Which of 11 crystals that contain potassium has a volume per atom of 18.61 Å³, within 0.30 Å³? We calculate the volume per atom with PBE+U in VASP, one candidate at a time.

For every candidate, we already know the mean atomic mass, listed here:

```
candidate,structure,mean atomic mass (u)
KVS2O7,P1,24.20
KPd2As2,P4/mmm,80.36
CsK2CoF5,P4/mbm,40.56
K2Cr2B2O7,P1,24.29
K2Ta6VO18,C2/m,55.66
K2MnSi2O6,C222_1,25.94
Cs2KNiF5,P4/mbm,50.96
K2LiSb,Cmcm,51.72
KMnSbO4,R-3,39.97
KAl8Fe3O17,Cm,23.95
K3Mn2FeF9,P6_3/mmc,30.27
```

To choose among the candidates, the search uses what earlier results show for crystals that contain potassium, namely that a higher mean atomic mass mostly comes with a larger volume per atom. The first candidate, K2MnSi2O6, gives 15.63 Å³. Since the value is too low, we choose K3Mn2FeF9, with a higher mean atomic mass of 30.27 u. The calculation gives 15.77 Å³. The result lies below the target. We therefore turn to KMnSbO4, whose mean atomic mass of 39.97 u is higher, and obtain 18.43 Å³. So the search ends here, with the crystal it looks for.